For BAs (zinc blende), we search for the biaxial strain in the plane normal to [001] that brings the volume per atom to 13.79 Å³ within 0.03 Å³. Each run is a PBE calculation in the unnamed plane-wave code. We can run the calculation at -1.5, -0.5, 0 and +1.5 %, and at no other setting.

We start at +1.5 % and obtain 14.22 Å³. The result so far is too high, and stretching a crystal usually gives it more volume. On that basis the search continues with 0 %, which returns 13.90 Å³. Drawing a straight line through the last two results, we expect the target at about -0.52 %. The nearest setting we can use is -0.5 %, and it gives 13.80 Å³. Since this is within the tolerance, we stop here.